For CdI2 (CdI2 type), the number of layers is sought at which the minimum direct gap equals 2.426 eV within a tolerance of 0.009 eV. The calculations are done with rev-vdW-DF2 in Quantum ESPRESSO. Only the settings 1, 2, 3 and 4 layers are available for the runs.

Starting at 3 layers, the calculation gives 2.386 eV. As the value falls short of the target and one point gives no direction, a second calculation is carried out at 1 layer. It yields 2.554 eV. With the target bracketed by the runs at 1 layer and 3 layers, the next setting is 2 layers, which lies in between. It yields 2.425 eV. At 2 layers, the value of 2.425 eV meets the target of 2.426 eV, and the search is complete after three runs.